### Finding the biaxial strain in the (0001) plane that gives KSbN2O8 (R-3) a target band gap

At which biaxial strain in the (0001) plane does the band gap of KSbN2O8 (R-3) reach 2.268 eV, within 0.020 eV? Calculations with PBE+D3(BJ) in CP2K 2026.2 answer this. All structures were taken after a relaxation with PBE. Calculations are available only at the following settings: -3, -1.5, 0, +1.5 and +3 %.

The search begins at 0 %, with a result of 2.177 eV.

The value is below the target, but the direction is not yet known, so we try +1.5 %. This gives 2.073 eV.

The last two runs, joined by a straight line, point to about −1.3 %. The run at −1.5 %, the nearest setting, gives 2.273 eV.

With this value inside the tolerance, no further runs are needed.

All runs from this section are collected in the following table in the order they were carried out.

| strain (%) | band gap (eV) |
|---|---|
| 0 | 2.177 |
| 1.5 | 2.073 |
| −1.5 | 2.273 |